The task is to find, among 13 crystals that contain selenium, a crystal with a bulk modulus of 53.48 GPa, within 3.00 GPa. We calculate the bulk modulus for one candidate after another, with PET-OMat-S in UPET 0.3.1.

The table below summarizes the volume per atom of each candidate, taken from earlier calculations.

\begin{tabular}{lrr}
\hline
candidate & structure & volume per atom (Å³) \\
\hline
Zn6Te3SeS2 & P31m & 25.386 \\
GaCu2BiSe4 & I-4 & 25.443 \\
Cs3K3ZnSe4 & P6\_3mc & 37.756 \\
Li2AlGaTe2Se2 & P1 & 27.087 \\
MnCu3Se2S2 & Cmm2 & 21.216 \\
SrTaSeO2 & P4/mmm & 17.613 \\
Na3SbSe2S2 & Fmm2 & 25.829 \\
MgMnTeSe & Pmm2 & 29.519 \\
Zn6Se5S & P3m1 & 23.061 \\
HfCdSeO2 & P4/mmm & 18.334 \\
Cu2SeS & R-3m & 15.594 \\
BiAsSe4 & Cm & 27.489 \\
Mg2Zn2SeS3 & P3m1 & 22.521 \\
\hline
\end{tabular}

The choice is guided by what earlier results show for crystals that contain selenium. Within this group, a larger volume per atom mostly comes with a lower bulk modulus.

We begin with Mg2Zn2SeS3, which gives 57.71 GPa. Since the value is too high, the next candidate should have a larger volume per atom. We take Zn6Se5S, with 23.061 Å³, which gives 56.65 GPa. This is too high, so we turn to a crystal with a larger volume per atom: Zn6Te3SeS2, whose volume per atom is 25.386 Å³. It gives 51.47 GPa. This crystal is the one we were looking for, so the search ends here.